Here the task is to find the strain along [001] under uniaxial stress that brings the uniaxial stress of BaTiO3 (Amm2) to −1.34 GPa, with a tolerance of 0.20 GPa. The runs are done with PET-OMat-S+D3(BJ) in UPET. My calculations are limited to the following settings: -1.5, -0.75, +0.75 and +1.5 %.

My first calculation is at +1.5 %. It gives 2.04 GPa.

So far the result is too high, and I know that more stretching needs more tensile stress. That points me to −0.75 %. It gives −1.25 GPa. The result lies within the tolerance of the target, so I am done after two runs.